## The maximum instantaneous d-shell moment of crystals that contain vanadium: a targeted search

Calculations with PBEsol+DMFT in w2dynamics 1.1.5 on the bands of Quantum ESPRESSO 7.5 are used to identify which of 9 crystals that contain vanadium has a maximum instantaneous d-shell moment of 1.706 μB, within 0.020 μB. The candidates are treated one at a time. All values refer to crystal structures that had been relaxed with r2SCAN in an earlier step. DMFT describes the paramagnet at 600 K.

Values of the maximum lasting d-shell moment, known from earlier calculations, are tabulated below for all candidates.

```
candidate         structure  max. lasting moment of a d shell (μB)
VS                  WC type                                  0.301
TaNbVN3                 P-6                                  0.130
SrVO3      cubic perovskite                                  0.400
V7Cu                  Im-3m                                  0.415
VCrB4                  Pmma                                  1.085
TiVN2                 P-3m1                                  0.921
VIrO4                  Cmmm                                  1.692
V2In                 I4/mmm                                  0.287
Ta3VN5                   Cm                                  0.666
```

Earlier results for crystals that contain vanadium show that those with a larger maximum lasting d-shell moment mostly have a larger maximum instantaneous d-shell moment. This guides the choice of candidates.

Starting with TiVN2, the calculation gives a maximum instantaneous d-shell moment of 1.976 μB. The result lies above the target. Moving to a smaller maximum lasting d-shell moment, the next candidate is V2In, at 0.287 μB, and it gives 1.941 μB. With the value too high, TaNbVN3 is chosen next for its smaller maximum lasting d-shell moment of 0.130 μB. Its result is 1.705 μB. Having reached the target after three runs, the search ends with this crystal.